The task is to find the biaxial strain in the (0001) plane at which Y2C (R-3m) has a volume per atom of 22.2 Å³, to within 0.1 Å³. The answer is sought through PET-MAD-S 1.6 calculations in UPET. Only the settings -3, -2, -1 and 0 % may be used for the runs.

The search begins at -2 %, which gives 22.6 Å³. The last value was too high, and stretching a crystal usually gives it more volume. Accordingly, -3 % is tried next and yields 22.2 Å³. That result lies within the tolerance, and the search is complete.